## Looking through crystals that contain cadmium for a given maximum zone-centre phonon frequency without LO shift

We search 13 crystals that contain cadmium for a maximum zone-centre phonon frequency without LO shift of 186.41 cm⁻¹, within 20.00 cm⁻¹, calculating one candidate at a time with PET-OMat-S in UPET 0.3.1.

Earlier calculations already give the mean nearest-neighbour distance of each candidate, so we list them here.

```
candidate     structure  mean nearest-neighbour distance (Å)
ZnCd2CuO4          P3m1                                2.065
Cd4SnSe3S2         R-3m                                2.831
CdTe        zinc blende                                2.870
Mg4CdS5            P3m1                                2.477
Be4CdSe4S          Imm2                                2.262
KNbCdWO6          F-43m                                2.181
Cd4Co3             C2/m                                2.583
CdCo2SnO6            R3                                1.970
Cd5Se4S            Imm2                                2.642
CdNiTe2            R-3m                                2.764
HfCdN2         I4_1/amd                                2.225
HgCdSe2           P-4m2                                2.696
Mg2CdCoO4            Pm                                2.012
```

We lean on a trend from earlier results. In crystals that contain cadmium, the ones with a larger mean nearest-neighbour distance mostly show a lower maximum zone-centre phonon frequency without LO shift, and that tells us where to look.

1. First up is HfCdN2. It comes out at 519.23 cm⁻¹.
2. That is too high, so we pick a crystal with a larger mean nearest-neighbour distance: CdNiTe2, at 2.764 Å, which gives 181.22 cm⁻¹.

This crystal meets 186.41 cm⁻¹, and we need to look no further.